Which of these 13 crystals that contain yttrium has an effective hole mass of 1.917 mₑ, within 0.070 mₑ? We calculate the effective hole mass one candidate at a time with PBEsol in VASP. Here is the minimum direct gap of each candidate, as found in earlier calculations.

```json
[
  {"candidate": "Y3Al4N7 (C2/m)", "minimum direct gap (eV)": 1.756},
  {"candidate": "Y3TaO7 (Cmcm)", "minimum direct gap (eV)": 3.514},
  {"candidate": "YAl2Ga4InN8 (Pm)", "minimum direct gap (eV)": 1.458},
  {"candidate": "Y2TaNbO8 (Pnc2)", "minimum direct gap (eV)": 3.082},
  {"candidate": "YGaIn2O6 (R3)", "minimum direct gap (eV)": 2.340},
  {"candidate": "YAlP2 (P3m1)", "minimum direct gap (eV)": 1.519},
  {"candidate": "YGa5N6 (Cm)", "minimum direct gap (eV)": 1.783},
  {"candidate": "Sr2YInSe5 (Cmc2_1)", "minimum direct gap (eV)": 1.262},
  {"candidate": "YAlN2 (R3m)", "minimum direct gap (eV)": 2.490},
  {"candidate": "YInCO (P6_3mc)", "minimum direct gap (eV)": 1.128},
  {"candidate": "Y2Sc2InN5 (C2/m)", "minimum direct gap (eV)": 1.212},
  {"candidate": "YAsO4 (I4_1/a)", "minimum direct gap (eV)": 3.773},
  {"candidate": "Y2Sc2InN5 (Cm)", "minimum direct gap (eV)": 1.404}
]
```

In earlier results for crystals that contain yttrium, the effective hole mass was mostly larger where the minimum direct gap was larger. This tells us which candidate to try next.

We start with Sr2YInSe5: 0.519 mₑ. The result falls short, so we pick Y2TaNbO8, whose minimum direct gap is larger at 3.082 eV. We get 2.919 mₑ. Fit a straight line to the last two results and the target falls at a minimum direct gap of roughly 2.322 eV. We take YGaIn2O6, with 2.340 eV, and get 1.820 mₑ. A linear estimate through the last two points suggests a minimum direct gap near 2.405 eV. YAlN2, with 2.490 eV, is the nearest candidate left, and it gives 2.164 mₑ. Look at the interval first. The rule and the results put the wanted minimum direct gap between 2.340 eV and 2.490 eV. Then look at what is still untried: none of it lands in that interval. That leaves YGaIn2O6 as the closest result, at 1.820 mₑ, after four runs.